This search went through 13 crystals of space group P4/mmm to find one with a mean nearest-neighbour distance of 2.1241 Å, within 0.0300 Å, with the mean nearest-neighbour distance obtained for each candidate in turn from PBEsol calculations in VASP 6.6.1. The mean atomic mass of each candidate was already known and is listed below.

| candidate | mean atomic mass (u) |
|---|---|
| LiNb4O5F | 43.41 |
| LaYSe2 | 96.44 |
| TaCu6W | 93.26 |
| CaNiO2 | 32.69 |
| Al6WMo | 55.21 |
| Ta6PtRh | 172.96 |
| MnCoPt6 | 160.54 |
| ZrVC2 | 41.55 |
| Sb | 121.76 |
| RbAg3IBrCl2 | 85.85 |
| Ti2SnPbSe6 | 89.55 |
| BaSrTi2O6 | 41.67 |
| MnAl4Ni3 | 42.37 |

For crystals of space group P4/mmm, earlier results had shown that the mean atomic mass and the mean nearest-neighbour distance mostly rose together, with a higher mean atomic mass giving a larger mean nearest-neighbour distance. We relied on this when choosing.

CaNiO2 was taken first, and its mean nearest-neighbour distance came out at 2.0172 Å. The result was below the target, and we moved to a higher mean atomic mass with LiNb4O5F (43.41 u), which gave 2.1432 Å. This was the crystal we had been looking for, and the search ended there.